We want the share of Pd replaced by Li at which Ni2Pd4Ge3 (Amm2) has a lattice parameter b of 11.54 Å, give or take 0.03 Å. I used PBEsol in VASP to find it. At the moment the only settings I can compute are 0, 6.25, 12.5 and 25 %.

At 6.25 %, the first result is 11.01 Å. That is too low. One run doesn't show which way to go, so I made a second one at 25 %. It gives 11.54 Å. This is close enough to 11.54 Å. The search ends after two runs.